There are 12 crystals of two elements to choose from. The target is a linear thermal expansion coefficient at 300 K of 7.45 ×10⁻⁶/K, with a tolerance of 1.00 ×10⁻⁶/K. The candidates are calculated one after another with PBE in Quantum ESPRESSO. Earlier calculations give the bulk modulus for every candidate. We collect them in the following table.

\begin{tabular}{lrr}
\hline
candidate & structure & bulk modulus (GPa) \\
\hline
Li2Se & antifluorite & 34 \\
Ta3Au & Fm-3m & 198 \\
Mg2Si & antifluorite & 54 \\
Rb2S & antifluorite & 16 \\
YSe & rock salt & 79 \\
ScS & rock salt & 100 \\
AlRh & CsCl type & 196 \\
BeTe & zinc blende & 57 \\
YS & rock salt & 95 \\
CdS & zinc blende & 53 \\
KI & rock salt & 11 \\
BP & zinc blende & 162 \\
\hline
\end{tabular}

Earlier results for crystals of two elements show a trend. Those with a higher bulk modulus mostly have a smaller linear thermal expansion coefficient at 300 K. We use this to guide the choice. First, AlRh is calculated. The result is 9.48 ×10⁻⁶/K. This is too high. The next choice is Ta3Au, which has a higher bulk modulus of 198 GPa. Its result is 7.94 ×10⁻⁶/K. The target of 7.45 ×10⁻⁶/K is met within the tolerance. The search over crystals took two runs.